This entry seeks the biaxial strain in the (010) plane at which NiPdGe2 (Pmn2_1) has a volume per atom of 14.889 Å³. A deviation of 0.020 Å³ is accepted. The runs use optB86b-vdW in VASP. Only the settings -2.4, -1.6, -0.8 and 0 % are available for runs.

The first run, at 0 %, gives 15.081 Å³. The result up to now is too high. The relevant fact is that stretching a crystal usually gives it more volume. This points toward -1.6 %. At -1.6 % the value is 14.922 Å³.

The value moved toward the target without reaching it. The next setting is -2.4 %. It yields 14.844 Å³. No available setting meets the target of 14.889 Å³. The two neighbouring settings -2.4 % and -1.6 % bracket it. Both results fall outside the tolerance. The nearest is -1.6 %, which gives 14.922 Å³. Linear interpolation puts the target near -1.94 %.